**Search among crystals that contain germanium for a specified volume per atom**

The aim is to identify, among 13 crystals that contain germanium, one whose volume per atom equals 27.09 Å³ within 0.50 Å³. Each candidate is calculated separately in GPAW using r2SCAN.

The mean atomic mass of each candidate is already known and is listed below.

| candidate | structure | mean atomic mass (u) |
|---|---|---|
| Si4Ge3Sn | Pmm2 | 56.12 |
| SiGe4SnC6 | Cm | 42.45 |
| W2Si3Ge | Amm2 | 87.43 |
| GeSn3Se4 | R3m | 93.08 |
| Hf3Ge3N8 | P-6 | 61.82 |
| Zr2Si3Ge | C2 | 56.56 |
| ZnAg2GeS4 | I-42m | 60.25 |
| ZrTi9Ge6 | Amm2 | 59.86 |
| Si11GeN16 | P1 | 21.63 |
| InCuGe | half-Heusler | 83.67 |
| SiGe6Sn | P3m1 | 72.82 |
| Si3GeSnC3 | Pm | 38.95 |
| CdGeAs2 | Aem2 | 83.72 |

In earlier results for crystals that contain germanium, those with a higher mean atomic mass have, for the most part, a larger volume per atom. The selection of candidates takes this into account.

ZnAg2GeS4 is taken as the starting candidate, and its volume per atom is found to be 21.46 Å³. This lies below the target. With its higher mean atomic mass of 83.67 u, InCuGe is calculated next and gives 19.79 Å³. The calculation for InCuGe does not follow the rule of thumb, as the result moves away from the target. Other factors besides the mean atomic mass therefore play a part, and further candidates are examined. With the value too low, GeSn3Se4 is chosen next for its higher mean atomic mass of 93.08 u. The calculation returns 27.00 Å³. At 27.00 Å³, the result for GeSn3Se4 meets the target, and the search concludes after three runs.